This search covered 13 crystals that contain boron and sought a longitudinal speed of sound of 7.631 km/s, within 0.100 km/s. Each candidate was calculated individually with PBEsol using the unnamed plane-wave code. Prior calculations supplied the volume per atom for the candidates, which is tabulated as follows.

```
candidate              volume per atom (Å³)
Sc3Al3Ga5BN12 (P31m)                  11.28
ZrTaB2 (P4/mmm)                       12.92
LiAgB2O4 (I-4)                         8.45
AlB3As2P2 (R3m)                       14.29
AlGaInB5N8 (Pm)                        8.21
LiAgB2S4 (I-4)                        15.12
Sc3Al3Ga2In3BN12 (P3)                 12.19
Al2Ga3In2BP8 (Pm)                     20.17
CaB6 (Pm-3m)                          10.04
Ba3BPO3 (P6_3/mmc)                    21.63
ThVB4 (Cmmm)                          10.70
Ni2BC (Amm2)                           7.86
Co5B2 (C2/c)                           8.88
```

Previous results on crystals that contain boron showed the volume per atom and the longitudinal speed of sound mostly moving in opposite directions, those with a larger volume per atom having a lower longitudinal speed of sound. This guided the search.

For LiAgB2S4, calculated first, the longitudinal speed of sound came out as 6.168 km/s.

The value lay below the target, and the search moved to a smaller volume per atom. The candidate ThVB4, with a volume per atom of 10.70 Å³, gave 7.565 km/s.

The search among crystals ended here, as this candidate matched the target within the tolerance.